The aim is a minimum direct gap of 2.25 eV for Se (R-3), within 0.06 eV, and the pressure needed for it is determined by calculation (GLLB-SC, GPAW 26.7.0). Before the values were calculated, the structures were relaxed with HSE06+D3. For this question, results can be obtained at 0, 2, 4, 6 and 8 GPa only.

A first run was made at 6 GPa, giving 1.75 eV. As the value is too low and the direction could not yet be judged, a second run was carried out at 8 GPa. A value of 1.60 eV was obtained. A straight line through the last two runs reaches the target at about -0.7 GPa. The nearest available setting, 0 GPa, was run next and gave 2.81 eV. A linear estimate from the last two runs places the target near 3.7 GPa. The closest available setting is 4 GPa, where 1.93 eV was obtained. According to a straight line through the last two points, the target lies at about 2.5 GPa. A run at the nearest setting, 2 GPa, yielded 2.21 eV. The result lies within the tolerance of the target, and no further runs are made. In total, five runs were required.